# Finding the biaxial strain in the (0001) plane that gives Ba2SrZr2SnO9 (P3m1) a chosen strain normal to the plane

We want the strain normal to the plane of Ba2SrZr2SnO9 (P3m1) to come to −1.3 %, within 0.2 %, and ask which biaxial strain in the (0001) plane achieves this. The answer comes from rigid-ion Morse calculations in LAMMPS. Only the settings -2, -1, +1 and +2 % are open to calculation, and no values in between can be tried.

The search opens with a run at +2 %, which gives −1.6 %. So far the value is too low. Physics gives a clear hint here: a crystal that is stretched in a plane usually gets thinner across it. Following that hint, we move to +1 % and obtain −0.8 %. Between +1 % and +2 % the result passes −1.3 %, but there is no setting in between to try, and neither end lies close enough. We report +2 % as the closest, with −1.6 %. A linear estimate places the target near +1.6 %.